The aim is a lattice parameter a of 6.17 Å (tolerance 0.02 Å) for TiO2 (P6_3/mmc), to be reached by adjusting the share of Ti replaced by Sn. All runs are carried out with VASP 6.6.1 at the PBEsol level. No settings other than 0, 25, 50, 75 and 100 % are available for runs.

At 0 %, a value of 5.90 Å is obtained. At the outermost setting used in the first run, the value came out too low, which leaves only the settings on one side. Of these, 50 % is taken next and gives 6.09 Å. A straight line through the last two runs reaches the target at about 71 %. The nearest available setting, 75 %, gives 6.17 Å. With this result inside the tolerance, the search is complete after three runs.